**Which pressure gives TaCo2Ir (P4/mmm) the lattice parameter c we want**

Here's the question. At what pressure does the lattice parameter c of TaCo2Ir (P4/mmm) reach 3.604 Å, within 0.003 Å? We answer it with PBEsol calculations in VASP. We can't pick any setting we like. We can run at 0, 5, 10 and 15 GPa, and only there.

We start at 0 GPa. That gives 3.666 Å. Our value is too high. Because pressure usually shortens the lattice parameters, the next step is 5 GPa. It gives 3.643 Å. Draw a straight line through the last two runs. It hits the target at about 13.5 GPa. The nearest setting we can use is 15 GPa. There we get 3.602 Å. Close enough to 3.604 Å. We can stop.